I looked for the pressure at which BP (wurtzite) has a lattice parameter a of 3.201 Å, allowing 0.004 Å either way, using PBEsol in SIESTA. As it stands, we can compute results at 0, 4, 8 and 16 GPa and at no other settings.

The starting point was 8 GPa, where the result was 3.155 Å. With the result too low, I relied on the fact that pressure usually shortens the lattice parameters. That points towards 0 GPa, which gave 3.203 Å. With this result the target is met within the tolerance, after two runs. An interpolation between the runs puts the setting for exactly 3.201 Å at about 0.33 GPa.